# Among crystals of space group I4mm that contain chlorine, one crystal with the wanted effective electron mass

Calculations with PBEsol in VASP are made for one candidate after another, to find which of 8 crystals of space group I4mm that contain chlorine has an effective electron mass of 0.570 mₑ within 0.010 mₑ. Earlier calculations give the band gap of each candidate, listed below.

| candidate | band gap (eV) |
|---|---|
| Cs2TeBrCl5 | 2.4 |
| Rb2InAgBrCl5 | 0.6 |
| Cs2TeICl5 | 2.1 |
| Cs2Tl2BrCl5 | 0.6 |
| Sr4H4Br3Cl | 3.6 |
| Cs2InAgBrCl5 | 0.6 |
| Cs2InAgClF5 | 1.8 |
| Cs2SnBr5Cl | 1.3 |

The choice is guided by earlier results for crystals of space group I4mm that contain chlorine: in these, a larger band gap mostly accompanies a larger effective electron mass.

Starting with Cs2InAgClF5, the result is 0.438 mₑ. Since the result is too low, Cs2TeBrCl5 is chosen next for its larger band gap of 2.4 eV. The result is 0.571 mₑ. With the target at 0.570 mₑ, this result is close enough, and the search concludes with this crystal.